### Searching crystals that contain tin for a target effective electron mass

Among 14 crystals that contain tin, we want one whose effective electron mass comes to 0.31 mₑ, within 0.02 mₑ. Calculations run one candidate at a time with WC in SIESTA. The geometries come from an earlier relaxation with PBE. From earlier calculations, the minimum direct gap is already known for every candidate:

```
candidate	minimum direct gap (eV)
Ca2ZrSnO6 (Pmm2)	2.684
HfSi3GeSnN8 (Pm)	2.014
SiGeSnO6 (P2)	2.610
Ca2TiSnO6 (Pmm2)	3.016
BaCaSn2O6 (P4/mmm)	0.612
Ge2SnTe2S (Cm)	0.603
Mg2SiSnN4 (I-4)	2.413
Si2GeSn3N8 (C2)	0.951
Ba2ZrSnO6 (P4/mmm)	2.922
CaSnO3 (cubic perovskite)	1.917
BaTi2SnO6 (P4mm)	2.013
ZrSnPb2O6 (P4/mmm)	2.196
Cd2SiSnN4 (Pc)	0.611
Si2SnC3 (Cm)	1.241
```

Among crystals that contain tin, a larger minimum direct gap has mostly gone with a larger effective electron mass in earlier results. We use that to guide the choice.

We start with Ge2SnTe2S, which gives an effective electron mass of 0.24 mₑ. Below the target. Si2GeSn3N8 has a larger minimum direct gap, 0.951 eV, and gives 0.19 mₑ. This time the rule of thumb did not hold: Si2GeSn3N8 took us further from the target. So the minimum direct gap is not all that matters here. The search goes on. As the value was too low, CaSnO3 was taken next because of its larger minimum direct gap of 1.917 eV. A value of 0.18 mₑ was obtained. The step to CaSnO3 went against expectations and away from the target. The minimum direct gap alone does not decide the outcome, and we continue from here. Since the value lies below the target, we turn to SiGeSnO6, whose minimum direct gap is larger at 2.610 eV. It gives 0.49 mₑ. Drawing a straight line through the last two points, the target should sit at a minimum direct gap near 2.208 eV. The closest remaining candidate is ZrSnPb2O6 at 2.196 eV, which gives 0.31 mₑ. With that, the crystal we were after is found, after five runs.